Search across 8 crystals that contain arsenic. Target effective hole mass: 0.394 mₑ ± 0.050 mₑ. Each candidate is run with r2SCAN in GPAW.

Minimum direct gap of the candidates, from earlier calculations:

| candidate | structure | minimum direct gap (eV) |
|---|---|---|
| Sr2ZnAs2 | I4/mmm | 1.049 |
| As2O3 | Fdd2 | 4.003 |
| Al2GaSb2As | P3m1 | 0.660 |
| Ga3In2As5 | Cm | 0.457 |
| Al2AsP | Cm | 2.178 |
| CsCa4AsO3 | P-6m2 | 2.231 |
| B3Sb2As | Imm2 | 1.468 |
| NaAsCO | R3m | 3.413 |

Guide for the selection: in earlier results for crystals that contain arsenic, minimum direct gaps and effective hole masses mostly rise together. Starting point NaAsCO, result 1.499 mₑ. The result is above target, so Sr2ZnAs2, with a smaller minimum direct gap of 1.049 eV, is next. It gives 0.396 mₑ. That matches the target of 0.394 mₑ, so this crystal is the answer. Search closed after two runs.